We searched 9 crystals that contain silicon for one with a minimum direct gap of 1.729 eV, to within 0.060 eV. Candidates were calculated one after the other with HSE06 in PySCF 2.15.1. We did not relax the structures again. They had already been relaxed with PBEsol. The following table gives the known mean atomic mass of each candidate.

| candidate | mean atomic mass (u) |
|---|---|
| ZnSiN2 (R3m) | 30 |
| SiGe (P-6m2) | 50 |
| SiGe (P2_1/m) | 50 |
| SiC (P6_3mc) | 20 |
| SiGe3 (C2/m) | 61 |
| Si2Ge (C2/m) | 43 |
| SiGe4Sn (Imm2) | 73 |
| SiGe2 (Imm2) | 58 |
| SiSn (P3m1) | 73 |

For crystals that contain silicon, earlier results indicate that the minimum direct gap is mostly smaller where the mean atomic mass is higher. The choice of candidates follows this trend.

1. A first calculation for SiC gives 4.522 eV.
2. This is above the target, so we turned to SiGe3, whose mean atomic mass of 61 u is higher. Its result is 0.479 eV.
3. This is below the target, so we turned to SiGe (P-6m2), whose mean atomic mass of 50 u is lower. Its result is 1.143 eV.
4. The linear estimate based on the last two results is a mean atomic mass of about 40 u. We therefore calculated Si2Ge, whose mean atomic mass of 43 u is the closest among those left, and obtained 1.729 eV.

This crystal satisfies the target of 1.729 eV, which ends the search.